We search for the biaxial strain in the (0001) plane that brings the mean nearest-neighbour distance of SrSb2O6 (P-31m) to 2.092 Å ± 0.002 Å. All runs use RPBE in SIESTA. Only the settings -3.6, -2.4, -1.2 and 0 % can be used.

First run: 0 %, giving 2.123 Å.

The current result is too high. It is known that stretching a crystal usually moves its atoms apart. This points to −2.4 %, which gives 2.102 Å.

A straight line through the last two runs reaches the target at about −3.5 %. The nearest available setting is −3.6 %. It gives 2.093 Å.

The result meets the target of 2.092 Å within the tolerance. The search ends after three runs.

The following table gives every run in sequence.

```
strain (%),mean nearest-neighbour distance (Å)
0,2.123
-2.4,2.102
-3.6,2.093
```